At which biaxial strain in the (001) plane does the band gap of YNiSb (half-Heusler) reach 0.262 eV, within 0.005 eV? Calculations with PBEsol in VASP answer this. Calculations are available only at the following settings: -3.6, -2.4, -1.2 and 0 %.

Starting at −3.6 %, the run gives 0.191 eV. The opening run took the outermost setting and fell short of the target. This leaves a single direction open. Moving to −2.4 % gives 0.229 eV.

From the last two runs, a linear estimate gives about −1.4 %. The closest available setting, −1.2 %, yields 0.263 eV. The result is close enough to the target of 0.262 eV, and the search stops here.

The table below lists every run described above, in the order in which it was made.

| strain (%) | band gap (eV) |
|---|---|
| −3.6 | 0.191 |
| −2.4 | 0.229 |
| −1.2 | 0.263 |